**Finding the share of Se replaced by Bi that gives HgCdSe2 (Pmn2_1) a set lattice parameter c**

Goal: a lattice parameter c of 6.4579 Å ± 0.0100 Å for HgCdSe2 (Pmn2_1), by varying the share of Se replaced by Bi. Calculations: r2SCAN, GPAW. Runs are possible only at 0, 6.25, 12.5 and 25 %.

The first run, at 0 %, gives 6.1564 Å. With the extreme setting the value is too low, which leaves settings on one side only. 12.5 % comes next and gives 6.4559 Å. This lies within the tolerance. Done after two runs.